The target is a mean nearest-neighbour distance of 2.7237 Å, with a tolerance of 0.0300 Å. We compute candidates from 12 crystals of space group C2/m one after the other, using PBEsol in VASP 6.6.1.

The candidates and their known mean atomic mass are:

```
candidate    mean atomic mass (u)
Li3InCo2O6                   29.1
MnAl2B6                      19.3
Na2CoNiO4                    28.5
SrScFe4Ge4                   64.6
Ti2WMoC4                     52.9
FePt3                       160.3
YNbO4                        41.0
Ga2In2SiO8                   40.4
AgAsO2                       53.7
Y2ScAlGa4N8                  40.0
AgPt2Ir                     172.6
Ge3PbO8                      46.1
```

The choice follows a trend seen in earlier results for crystals of space group C2/m. Those with a higher mean atomic mass mostly also have a larger mean nearest-neighbour distance.

1. We start with YNbO4. The calculation gives 1.9654 Å.
2. To raise the result, we pick FePt3, whose mean atomic mass is higher at 160.3 u. The calculation gives 2.6816 Å.
3. A linear estimate from the last two results places the target near a mean atomic mass of 167.3 u. We take AgPt2Ir, the closest remaining candidate at 172.6 u, and obtain 2.7209 Å.

The result lies within the tolerance. We take this crystal as the answer and end the search.